**Searching crystals that contain hafnium for a target formation energy**

Target: a formation energy of −0.568 eV/atom, within 0.100 eV/atom. Candidates: 13 crystals that contain hafnium. Method: PBEsol in GPAW, one candidate per run. The table lists the known mean atomic mass of each candidate.

| candidate | structure | mean atomic mass (u) |
|---|---|---|
| Hf2TiVO8 | Pm | 48.65 |
| ZrHfCo2Ni2Si4 | C2/m | 61.73 |
| Zr3HfCu2 | Cm | 96.54 |
| Hf2TaGeO8 | Pmm2 | 61.55 |
| HfTiO4 | I4_1/a | 48.39 |
| HfNb2VO8 | Pmmm | 45.27 |
| Hf2Pb4Sb2O13 | Imm2 | 77.97 |
| Cs2HfCdBr6 | P-3m1 | 103.61 |
| Rb4HfPtBr12 | P-3m1 | 93.02 |
| Hf3Nb2 | P3m1 | 144.26 |
| HfTa2W2MoC6 | Pm | 89.67 |
| HfTaC | R3m | 123.82 |
| ScHf4AlN2 | P-6m2 | 101.74 |

The choice draws on earlier results for crystals that contain hafnium: there, a higher mean atomic mass usually comes with a higher formation energy.

1. For Hf2Pb4Sb2O13, the first candidate, the formation energy comes out as −2.009 eV/atom.
2. Below the target. Next is HfTaC, whose mean atomic mass is higher at 123.82 u, giving −0.602 eV/atom.

With this result, the crystal sought is found after two runs.